At which strain along [111] under uniaxial stress does the transverse strain of Al3Co (Cu3Au type) come to -0.359 %, within 0.070 %? The question was answered with LDA calculations carried out in SIESTA. Runs are available at -2.4, -1.2, +1.2 and +2.4 % and at no other settings, which means the setting in question can only be one of these.

At -2.4 %, the first value obtained is 0.688 %. It is known that a crystal that is stretched in one direction usually shrinks across it. With the current value too high, this pointed the search toward +1.2 %, and the run there gave -0.336 %. The target of -0.359 % is reached at +1.2 %, which gives -0.336 %, after two runs.